Which of 11 films with (11-20) faces has a surface energy of 2.70 J/m², within 0.02 J/m²? We answer this by calculating the surface energy of one candidate after another with PET-OMat-S+D3(BJ) in UPET 0.3.1.

Values of mean nearest-neighbour distance for all candidates, known from earlier calculations, are collected in the table below.

| candidate | crystal structure | film | mean nearest-neighbour distance (Å) |
|---|---|---|---|
| Hf2P2S(11-20) | P-3m1 | 3.8 Å | 2.4606 |
| In4AsP2N(11-20) | R3m | 8.2 Å | 2.4025 |
| AlN(11-20) | wurtzite | 6.3 Å | 1.8265 |
| Al2Ga2InSb5(11-20) | R3m | 6.6 Å | 2.6856 |
| MgSe(11-20) | wurtzite | 6.3 Å | 2.5225 |
| Al5As2P3(11-20) | R3m | 7.9 Å | 2.3639 |
| Ga3SbAs2(11-20) | P3m1 | 8.4 Å | 2.4896 |
| Ba2SO(11-20) | R-3m | 6.2 Å | 2.7217 |
| MgCdSe2(11-20) | P3m1 | 6.5 Å | 2.5565 |
| CaBe2As2(11-20) | P-3m1 | 7.7 Å | 2.3552 |
| ZnHg2SeS2(11-20) | P3m1 | 8.3 Å | 2.4366 |

For films with (11-20) faces, earlier results indicate that the surface energy is mostly lower where the mean nearest-neighbour distance is larger. This trend guides the search. We start with In4AsP2N(11-20), which gives 0.62 J/m². This is below the target, so a crystal with a smaller mean nearest-neighbour distance is next: AlN(11-20), with 1.8265 Å. It gives 2.69 J/m². It is the crystal that was looked for, and the search ends here.